The question for Ca2LiMg (Heusler) is this: at which biaxial strain in the (001) plane does its volume per atom come to 30.11 Å³, within 0.02 Å³? Calculations with PET-OMAD-S in UPET 0.3.1 will tell us. In answering this, we are restricted to the settings at which a run can be made, namely -1.5, -1, -0.5 and 0 %.

At 0 %, the first calculation gives a value of 30.35 Å³. We know that stretching a crystal usually gives it more volume. With the current value too high, this points us toward -1 %, and the run there gives 30.11 Å³. Since this is within the tolerance of the target, the search ends at this point.